### Search among crystals that contain gallium by formation energy

Sought is the one among 14 crystals that contain gallium whose formation energy equals -0.1935 eV/atom within 0.0400 eV/atom. Each candidate is calculated in turn with PBE+D3(BJ) using SIESTA. Earlier calculations give the following values of volume per atom for the candidates.

```
candidate    structure  volume per atom (Å³)
GaAgCl4           C2/m                23.223
AlGa3In2P6        P3m1                22.360
Ga2SeS             R3m                23.335
GaInSb2           P3m1                32.395
Al3GaP4          P-43m                20.476
AlGa3In2Sb6       P3m1                31.408
Ga4InAs5           R3m                24.584
Ga2SbAs          P-4m2                26.237
AlGa3In2As6       P3m1                25.289
Ga2SbAs           P3m1                26.379
AlGa2In2Sb5       Imm2                31.669
AlGa3In2N6        P3m1                12.850
Ga3B3Sb4As2         Cm                21.488
Zn2Al3GaO8        R-3m                 9.882
```

Guiding the choice is a trend seen in earlier results for crystals that contain gallium: a larger volume per atom mostly goes with a higher formation energy.

The first candidate is AlGa3In2N6, with a formation energy of -0.5537 eV/atom.

With the value below the target, Al3GaP4 is tried next for its larger volume per atom of 20.476 Å³. The result is -0.5396 eV/atom.

The next candidate, GaAgCl4, has a larger volume per atom (23.223 Å³), as the last result was too low. It gives -0.9869 eV/atom.

For GaAgCl4, the value moved the wrong way despite the volume per atom, which shows that the volume per atom does not decide everything. The search continues from here. For AlGa3In2Sb6, chosen for its larger volume per atom of 31.408 Å³ after a result that was too low, the calculation gives -0.0707 eV/atom.

Too high. Moving to a smaller volume per atom, the next choice is Ga2SbAs (P3m1) (26.379 Å³), which yields -0.1718 eV/atom.

Since the result falls within the tolerance of the target, this crystal is the answer and the search ends.